At what strain along [001] under uniaxial stress does the volume per atom of ZrO2 (P4_2/nmc) come to 10.96 Å³, within 0.02 Å³? Calculations with PBEsol in GPAW will settle this. We should keep in mind that runs can only be made at the following settings: -1, 0, +1 and +2 %.

The first run, at 0 %, gives 11.01 Å³. The value so far is too high. Since stretching a crystal usually gives it more volume, the next setting should lie on the side this indicates, and so we take −1 %, which gives 10.93 Å³. So the search stops short. The results for −1 % and 0 %, which are adjacent settings, bracket the target of 10.96 Å³, but neither is close enough. Of the two, −1 % comes nearer, at 10.93 Å³. Drawing a straight line between them, the target would be reached at about −0.6 %.